We're looking through 11 films that contain nickel for a work function of 4.79 eV, with a tolerance of 0.03 eV. The work function of each candidate is calculated with PBEsol in SIESTA 5.4.2 as we go.

So we start from what earlier calculations give for the mean nearest-neighbour distance of each candidate:

```
candidate       crystal structure                     film  mean nearest-neighbour distance (Å)
Al5CoNi4(110)              P4/mmm                    8.0 Å                                2.426
VNiPt(001)                   C2/c                    4.3 Å                                2.424
VNi2(001)                    Immm                   18.8 Å                                2.475
AlNiCu(110)                     –  12 Å, Al at the surface                                2.429
NiS2(110)                    Pa-3                    7.8 Å                                2.146
KNi2Se2(100)               I4/mmm                    3.9 Å                                2.462
FeNiF4(010)                  Cmmm                    6.7 Å                                2.007
CoNiAs2(11-20)              P-3m1                    3.6 Å                                2.313
NiCu2Ag(100)                I-4m2                    3.7 Å                                2.461
HfGaNi2As(100)               I4mm                    7.6 Å                                2.359
Al3NiCu(11-20)               P3m1                    6.1 Å                                2.420
```

Because earlier results for films that contain nickel show a larger mean nearest-neighbour distance mostly paired with a smaller work function, the mean nearest-neighbour distance guides which candidate to try. We start with FeNiF4(010), whose work function comes out as 5.40 eV. The value is too high. A crystal with a larger mean nearest-neighbour distance is taken next, NiS2(110) (2.146 Å), and gives 5.01 eV. That is too high, so a crystal with a larger mean nearest-neighbour distance comes next: CoNiAs2(11-20), with a mean nearest-neighbour distance of 2.313 Å. It gives 4.80 eV. So this is the crystal we were looking for.